# Matching the uniaxial stress of Y4AlPd4Bi (P4/m) to a target through the strain along [100] under uniaxial stress

Question: which strain along [100] under uniaxial stress gives Y4AlPd4Bi (P4/m) a uniaxial stress of -1.2 GPa, to within 0.2 GPa? Runs with Quantum ESPRESSO at the PBE level settle it. The possible settings are -3, -1.5, +1.5 and +3 %, and no others.

At -3 %, the starting value is -2.4 GPa.

-1.5 % is run next, because the value is too low and more stretching needs more tensile stress. It gives -1.2 GPa.

That matches -1.2 GPa within tolerance, so the search stops here, after two runs.